Finding the biaxial strain in the (0001) plane that gives ZrHf4Ta5Si6 (P3) a chosen density

We want the biaxial strain in the (0001) plane that brings the density of ZrHf4Ta5Si6 (P3) to 11.05 g/cm³. A deviation of up to 0.03 g/cm³ is accepted. The runs use PBEsol, in GPAW. Only a fixed set of settings is allowed: 0, +1.2, +2.4 and +3.6 %.

A first calculation at 0 % gives 11.49 g/cm³. So far the value is too high. Since stretching a crystal usually lowers its density, the search moves to +2.4 %. The result is 11.07 g/cm³. Done. At +2.4 % we get 11.07 g/cm³, which meets the target of 11.05 g/cm³.